## Determination of the thickness of a film with (100) faces that yields a prescribed band gap in ZnCd2Se2S (I-4m2)

A sequence of runs with HSE06@PBE in GPAW is carried out to identify the thickness of a film with (100) faces at which the band gap of ZnCd2Se2S (I-4m2) equals 2.47 eV within 0.03 eV. The calculations were carried out on structures that had already been relaxed with r2SCAN. The settings considered here are restricted to 4.2, 6.3, 8.4 and 10.5 Å.

An initial run is made at 4.2 Å and results in 2.86 eV. The first calculation used the setting at one end of the range and gave a value above the target. The search was accordingly restricted to the remaining side, where 8.4 Å yielded 2.37 eV. Since the target is bracketed by the runs at 4.2 Å and 8.4 Å, an intermediate setting, 6.3 Å, is chosen. It yields 2.45 eV. The result is therefore sufficiently close to the target of 2.47 eV, and no further runs were needed.

For reference, the runs discussed above are collected in the table below in the sequence in which they were carried out.

```
thickness (Å)  band gap (eV)
4.2                     2.86
8.4                     2.37
6.3                     2.45
```